Task: among 10 films with (100) faces, find one with an ionisation energy of 7.990 eV, within 0.100 eV. Each candidate is calculated in turn with r2SCAN in VASP 6.6.1. The crystal structures were relaxed beforehand with a different method, PBEsol.

Earlier calculations give the band gap of each candidate. The table lists them.

| candidate | crystal structure | film | band gap (eV) |
|---|---|---|---|
| SiGe(100) | C2/m | 12.8 Å, H-capped | 1.095 |
| ZnCd4Se2S3(100) | Imm2 | 6.2 Å | 2.191 |
| HfO2(100) | rutile | 12.0 Å | 4.573 |
| Al2O3(100) | C2/m | 22.9 Å | 5.156 |
| KLaTiO4(100) | P4/nmm | 7.6 Å | 3.339 |
| Si3Sn2C(100) | Imm2 | 11.2 Å | 0.208 |
| BaIF(100) | P4/nmm | 11.5 Å | 4.336 |
| Ga2In3SbAs4(100) | Imm2 | 8.5 Å | 1.057 |
| CsHF2(100) | I4/mcm | 15.3 Å | 7.245 |
| AlNO4(100) | P2_1 | 11.6 Å | 2.360 |

Earlier results for films with (100) faces help here. In these, the ionisation energy is mostly higher when the band gap is larger.

The first candidate is Al2O3(100). Its ionisation energy comes out as 7.112 eV. Below the target. The next candidate, CsHF2(100), has a larger band gap of 7.245 eV. It gives 7.916 eV. CsHF2(100) gives 7.916 eV, within the tolerance. Done after two runs.